# Which of the films with (001) faces reaches a chosen electron affinity

We look among 12 films with (001) faces for one whose electron affinity equals 4.17 eV to within 0.10 eV. Each candidate in turn receives a TPSS calculation in VASP 6.6.1. The crystal structures used here come from an earlier relaxation with r2SCAN.

The starting point is the band gap of each candidate, which earlier calculations supply as follows.

| candidate | crystal structure | film | band gap (eV) |
|---|---|---|---|
| In2AsP(001) | P2_13 | 11.1 Å | 0.6 |
| HfSnO4(001) | P2_1/m | 13.6 Å | 2.4 |
| SiO2(001) | C2/c | 3.4 Å | 5.1 |
| HfO2(001) | rutile | 8.0 Å | 3.5 |
| NaI(001) | rock salt | 12.8 Å | 4.1 |
| TaNO(001) | P2_1/c | 5.2 Å | 2.0 |
| BeO(001) | P4_2/mnm | 13.4 Å | 5.7 |
| CsReO4(001) | I4_1/amd | 7.3 Å | 4.5 |
| AgCl(001) | rock salt | 8.2 Å | 1.3 |
| NaSbO2(001) | C2/c | 4.4 Å | 2.7 |
| SrZrO3(001) | Pnma | 8.6 Å | 3.7 |
| MgTe(001) | rock salt | 9.0 Å | 0.8 |

The choice of the next candidate follows a trend seen in earlier results for films with (001) faces: a larger band gap mostly comes with a smaller electron affinity.

The search starts with MgTe(001). Its electron affinity is 4.30 eV. The value lies above the target. We therefore choose AgCl(001), with a larger band gap of 1.3 eV, and obtain 4.16 eV. The result meets the target of 4.17 eV, so this crystal is the one sought.